The question is which strain along [001] under uniaxial stress brings the volume per atom of Rb2SiF6 (Fm-3m) to 17.961 Å³, within 0.007 Å³. Each run uses PBE in the unnamed code. Runs can be made at -0.5, 0, +0.5 and +1 % and at no other settings.

Starting at 0 % gives 17.905 Å³. Because stretching a crystal usually gives it more volume, a value that is too low points to +1 %. That setting gives 17.977 Å³. One side of the target is at 0 %, the other at +1 %. The run at +0.5 %, between them, gives 17.940 Å³. No available setting hits 17.961 Å³. The results for the neighbours +0.5 % and +1 % bracket it without either falling within tolerance. The best is +1 % at 17.977 Å³. Linear interpolation estimates about +0.78 %.

Run log, in the order the calculations were made:

\begin{tabular}{lr}
\hline
strain (\%) & volume per atom (Å³) \\
\hline
0 & 17.905 \\
1 & 17.977 \\
0.5 & 17.940 \\
\hline
\end{tabular}